**Screening crystals that contain vanadium for a target volume per atom**

Among 12 crystals that contain vanadium, one was sought whose volume per atom came to 21.234 Å³, to within 0.300 Å³. The candidates were calculated one by one with r2SCAN+D3(BJ), using VASP 6.6.1.

The mean atomic mass of each candidate was already known and is listed in the following table.

| candidate | mean atomic mass (u) |
|---|---|
| VW3Se8 (Imm2) | 102.85 |
| VS6N2 (R3) | 30.15 |
| VMo3Te8 (Pm) | 113.30 |
| VP2S6 (R3) | 33.92 |
| VSn2Se6 (R-3) | 84.69 |
| VMo3Te2S6 (Pm) | 65.53 |
| VReTe3S (P3m1) | 108.67 |
| VMoS4 (C2/m) | 45.86 |
| TaNb2VO10 (Pm) | 41.26 |
| VTe2 (P6_3/mmc) | 102.05 |
| VW3Te4S4 (Pm) | 103.43 |
| VS2 (P6_3/mmc) | 38.35 |

In choosing among the candidates, use was made of earlier results for crystals that contain vanadium: those with a higher mean atomic mass had mostly shown a larger volume per atom.

Starting with VMo3Te8, the calculation gave 24.897 Å³. Since the result was too high, the search moved to VSn2Se6, a crystal with a lower mean atomic mass of 84.69 u. Its value was 24.181 Å³. This was too high, so a crystal with a lower mean atomic mass was taken next: VMo3Te2S6, whose mean atomic mass was 65.53 u. It gave 19.868 Å³. The search concluded after three runs without identifying the crystal. The interval from 65.53 u to 84.69 u was where its mean atomic mass should have fallen, as judged from the results and the rule that had directed the search. None of the untried candidates had a value in that range. The closest value recorded was 19.868 Å³, belonging to VMo3Te2S6.